# Finding a match in transverse speed of sound among crystals that contain nickel

Among 9 crystals that contain nickel, I looked for one with a transverse speed of sound of 2.76 km/s, give or take 0.04 km/s. Each candidate was calculated separately with MACE-MPA-0 in MACE.

From earlier calculations we already know the volume per atom of every candidate:

```
candidate    structure  volume per atom (Å³)
YTaNi2Sn2          R3m                 19.62
Ni2Pd3PtSi3       Amm2                 13.40
Ni2O3             R-3c                  9.25
Hf2MnNi         P4/mmm                 15.85
Co2NiCu3         P-3m1                 11.39
Co2NiRu          P-6m2                 11.83
MnNi5Pt2          Cmmm                 12.55
MnCo4Ni2Pt      I4/mmm                 11.88
Co4Ni3Mo         P-4m2                 11.36
```

Looking at earlier results for crystals that contain nickel, those with a larger volume per atom tend to have a lower transverse speed of sound. I used that to pick candidates.

I started with MnCo4Ni2Pt, which gives 3.18 km/s. Too high. Moving to a larger volume per atom, the next candidate is Hf2MnNi (15.85 Å³), which gives 2.29 km/s. From the last two results, a linear estimate gives a volume per atom of about 13.75 Å³. Of the remaining crystals, Ni2Pd3PtSi3 is nearest with 13.40 Å³. Its result is 2.47 km/s. Too low. Moving to a smaller volume per atom, the next candidate is MnNi5Pt2 (12.55 Å³), which gives 2.74 km/s. It's within the tolerance, so this is the one. Total: four runs.